The change in volume per atom of TiN (rock salt) is to reach −2.46 % within 0.20 %. The pressure needed is found by calculations with GFN1-xTB in tblite 0.8.0. Runs are possible only at 3, 6, 9 and 12 GPa.

At 3 GPa: −1.24 %. With the value from the extreme setting too high, the search moves inward to 6 GPa, which gives −2.46 %. That matches −2.46 % within tolerance, and the search stops here, after two runs.